The aim is to find the pressure at which the lattice parameter c of CaClF (P4/nmm) reaches 6.514 Å, within 0.020 Å. Calculations with PBEsol in VASP 6.6.1 are used to answer this. Runs can be performed at 0, 2.5, 5 and 10 GPa, and at no settings in between.

At 0 GPa, the first calculation gives a value of 6.751 Å.

At this point the result is too high. It is known that pressure usually shortens the lattice parameters. This points the search toward 5 GPa, where the value is 6.560 Å.

Moving on in the same direction, the next run at 10 GPa yields 6.446 Å, as the previous step was not large enough.

Both neighbouring settings, 5 GPa and 10 GPa, miss the tolerance, although the target of 6.514 Å lies between their results. The search therefore reports 5 GPa as the closest, with 6.560 Å. Interpolating linearly between the two results gives an estimate of about 7.0 GPa.